Search over the thickness of a film with (10-10) faces for a desired surface energy of Ta2C (CdI2 type)

Which thickness of a film with (10-10) faces gives Ta2C (CdI2 type) a surface energy of 3.223 J/m², within 0.001 J/m²? To find out, we ran PET-OMat-S calculations in UPET at several settings. The calculations are restricted to the following settings: 5.4, 8, 10.7 and 13.4 Å.

The first run, at 8 Å, gives 3.205 J/m². The value is below the target. Since one run alone does not indicate the direction, we try 5.4 Å, which gives 3.140 J/m². Moving the other way, to 10.7 Å, gives 3.220 J/m². The last step went the right way but not far enough, so the next run is at 13.4 Å, further on. It gives 3.223 J/m². This is within the tolerance of the target, so the search ends here.